Finding the strain along [0001] under uniaxial stress that gives Ge3N4 (P6_3/m) a target maximum zone-centre phonon frequency without LO shift

The maximum zone-centre phonon frequency without LO shift of Ge3N4 (P6_3/m) depends on the strain along [0001] under uniaxial stress, and PBE runs in the unnamed code are used to find where it reaches 854.6 cm⁻¹, within 1.0 cm⁻¹. The set of permitted settings is limited to -1.6, -0.8, 0, +0.8 and +1.6 %.

The first run, at 0 %, gives 867.1 cm⁻¹. The result lies above the target. To find the direction, a second run at -1.6 % is needed, and it gives 880.4 cm⁻¹.

The last two runs define a straight line that meets the target at about +1.50 %. The nearest possible setting, +1.6 %, yields 854.8 cm⁻¹. This is within the tolerance of the target, and the search ends after three runs.